## A target mean nearest-neighbour distance among crystals that contain titanium

The task is to find which of 12 crystals that contain titanium has a mean nearest-neighbour distance of 2.075 Å, within 0.030 Å. The mean nearest-neighbour distance is calculated with SOGGA in VASP 6.6.1, one candidate at a time. The following table lists the known mean atomic mass of every candidate.

```
candidate	structure	mean atomic mass (u)
TiO2	I4_1/amd	26.62
CaTiO3	cubic perovskite	27.19
Zr4Ti4Ag3Hg	I4mm	90.05
Ti2Co3PtIr2	C2/m	106.51
TiMnCo4Sn2	P4/mmm	71.99
TiCo2Sn	Heusler	71.11
TiMnCo4Sn2	P4/nmm	71.99
TiSi	Cmcm	37.98
Ti5Se4	I4/m	61.69
Zr4Ti4ZnAg3	I4mm	78.78
TiMoCN	P4mm	42.46
TiPdGe	P-62m	75.64
```

Among crystals that contain titanium, a higher mean atomic mass has mostly gone together with a larger mean nearest-neighbour distance in earlier results, and the search makes use of this. The search starts with TiMoCN. Its mean nearest-neighbour distance is 2.111 Å. Since the value is too high, the next candidate is TiSi, with a lower mean atomic mass of 37.98 u. Its result is 2.451 Å. Contrary to the rule of thumb, TiSi lies further from the target. Evidently the mean atomic mass is not the whole story, and we continue. To bring the value down, we move to a lower mean atomic mass and take TiO2, at 26.62 u. The calculation gives 1.928 Å. A linear estimate from the last two results places the target near a mean atomic mass of 29.81 u. The closest candidate left is CaTiO3, with 27.19 u. It yields 2.078 Å. This crystal satisfies the search, which ends here after four runs.